Using SIESTA 5.4.2 at the LDA level, we search for the biaxial strain in the (111) plane that brings the maximum zone-centre phonon frequency without LO shift of CoSi2 (fluorite) to 368.9 cm⁻¹ within 0.8 cm⁻¹. Within this study, simulations are restricted to -1.5, -1, -0.5 and 0 %.

At −0.5 %, the initial calculation yields 359.6 cm⁻¹.

The value falls short of the target. Since a single run gives no direction, we try 0 % next, obtaining 354.4 cm⁻¹.

Next comes −1.5 %, the setting closest to the linear estimate of about −1.39 %. It gives 369.5 cm⁻¹.

Agreement with the target of 368.9 cm⁻¹ is within the tolerance, which concludes the search after three runs.